Problem: which of 11 crystals of four elements has an electronic permittivity of 8.46, within 0.20? The electronic permittivity is calculated with PBE in VASP, one candidate at a time.

From earlier calculations, the band gap of every candidate is known. The values are:

```
candidate,structure,band gap (eV)
ScAlCu2O4,P2/m,2.0
LaLu3Cl4O4,I4mm,4.3
ZrHf2SnO8,I-42m,3.6
NaLi3TiSe4,P-43m,2.2
Li2WGeO6,R-3,2.6
TiZn2GeO6,R3,2.6
Sr2HfSnO6,I4/m,3.9
TiPbSO2,P4mm,1.1
ZrHfCd2O6,R3,2.3
Na3LiC2O6,Cm,3.8
Al5GaAsP5,Pmm2,1.4
```

The choice is guided by earlier results for crystals of four elements: in these, a larger band gap mostly comes with a lower electronic permittivity.

We start with ZrHf2SnO8. The result is 5.16. To raise the result, ScAlCu2O4 is taken next, with a smaller band gap of 2.0 eV. It gives 5.82. Since the value is below the target, we move to a smaller band gap and take TiPbSO2, whose band gap is 1.1 eV. The result is 8.52. The result is within the tolerance, so this is the crystal that was looked for.